The pressure at which Rb2MnTe2 (Ibam) reaches the wanted maximum atomic spin moment

We looked for the pressure that brings the maximum atomic spin moment of Rb2MnTe2 (Ibam) to 4.14 μB, with a tolerance of 0.01 μB, using PBEsol in VASP 6.6.1. The calculations could be done at 0, 2, 4 and 8 GPa only.

We started at 0 GPa and got 4.17 μB.
The value from the first run, at the extreme setting, was too high. With only one direction left to go, we moved on to 2 GPa. This run gave 4.13 μB.
This is close enough to 4.14 μB, and we are done after two runs.
Between the runs we made, exactly 4.14 μB should be reached near 1.50 GPa.